Searching films that contain nitrogen for a target electron affinity

Among 12 films that contain nitrogen, one with an electron affinity of 2.21 eV is sought. The tolerance is 0.09 eV. Candidates are calculated one after the other with HSE06 in the unnamed code. Before these calculations, the structures had been relaxed with r2SCAN.

Earlier calculations give the band gap of each candidate. The table lists them.

```
candidate,crystal structure,film,band gap (eV)
AlN(110),zinc blende,4.6 Å,2.8
ScInN2(11-20),R-3m,11.5 Å,1.3
Al3GaP2N2(11-20),P3m1,7.0 Å,2.3
MgMoN2(11-20),P6_3/mmc,7.2 Å,0.8
MgZn2N2(11-20),P-3m1,8.3 Å,1.1
Sc2InN3(010),Immm,9.2 Å,2.4
Sc2GaN3(100),Cmc2_1,16.1 Å,1.9
MgGa2SiN4(100),I-42m,6.8 Å,0.7
CdCN2(10-10),R-3m,6.1 Å,1.6
GaIn5N6(10-10),P31m,10.4 Å,1.3
GaAlN2(11-20),R3m,7.8 Å,3.1
YSc4N5(100),C2/m,18.8 Å,1.2
```

Among films that contain nitrogen, a larger band gap mostly goes with a smaller electron affinity. Earlier results show this. The choice of candidate follows from it.

The opening candidate is MgZn2N2(11-20), with a result of 4.03 eV. That is too high. The next candidate has a larger band gap. It is Sc2InN3(010), with a band gap of 2.4 eV. It gives 2.15 eV. This is the crystal sought. The search is complete.